So here's the problem: for V3Ga (Pm-3n), what pressure gives a density of states at the Fermi level of 2.08 states/eV per atom, to within 0.01 states/eV per atom? We'll work it out with PBEsol calculations in SIESTA. We can only run the calculation at a fixed set of settings, namely 0, 4, 8 and 16 GPa.

At 0 GPa, the first calculation comes out at 2.11 states/eV per atom. So the opening run was at the edge of the range, and it gave too high a value. There is no room to go further out, which means every remaining candidate is on one side. We take 4 GPa next and get 2.08 states/eV per atom. Since this is within the tolerance of the target value, there is no need for another run.